**Crystals of space group R-3m that contain phosphorus: selection of a crystal with a given density of states near the Fermi level**

A crystal with a density of states near the Fermi level of 0.86 states/eV per atom, within a tolerance of 0.03 states/eV per atom, is sought among 11 crystals of space group R-3m that contain phosphorus. Calculations are performed one crystal at a time, with PBEsol in SIESTA 5.4.2.

For each candidate, the volume per atom has been obtained in earlier calculations. These values are listed here.

\begin{tabular}{lr}
\hline
candidate & volume per atom (Å³) \\
\hline
Al2SbP & 19.564 \\
Zr4HfP3C2 & 15.716 \\
P & 15.231 \\
MgSiP2 & 16.592 \\
Ga2SbP & 20.144 \\
K4PbP2 & 36.964 \\
SnP3 & 20.298 \\
Li4PbP2 & 19.241 \\
In2SbP & 24.240 \\
Hf2PC & 14.784 \\
K4SnP2 & 35.498 \\
\hline
\end{tabular}

For crystals of space group R-3m that contain phosphorus, earlier results indicate that the density of states near the Fermi level is mostly higher where the volume per atom is larger. The candidates are chosen on this basis.

1. A first calculation for Ga2SbP gave a density of states near the Fermi level of 0.42 states/eV per atom.
2. To bring the value up, the next pick had a larger volume per atom. It was K4SnP2, whose volume per atom was 35.498 Å³, and the result was 0.87 states/eV per atom.

This is within the tolerance of the target, so this crystal is the one sought, and the search was ended after two runs.